At what biaxial strain in the (10-10) plane does the density of Hf3TiAl2C2 (P3m1) reach 8.830 g/cm³, to within 0.020 g/cm³? We answer this with PET-MAD-S 1.6 calculations in UPET 0.3.1. Calculations are available only at -1.5, -0.75, 0, +0.75 and +1.5 %, so the answer has to be one of these settings.

We begin at 0 % and obtain 8.710 g/cm³. The value so far is too low. Since stretching a crystal usually lowers its density, the next setting to try is -0.75 %, which gives 8.817 g/cm³. The result is therefore acceptable and no further runs are needed.